We sought the pressure at which the lattice parameter a of BP (zinc blende) reached 4.491 Å to within 0.005 Å, using PET-MAD-S 1.6 calculations in UPET. Runs were possible only at 0, 3, 6 and 12 GPa.

A first run at 0 GPa gave 4.541 Å. Because pressure usually shortens the lattice parameters, and the value so far was too high, we moved to 6 GPa. It gave 4.490 Å. This was within the tolerance, and the search ended after two runs. Interpolating between runs, exactly 4.491 Å would have been reached at about 5.88 GPa.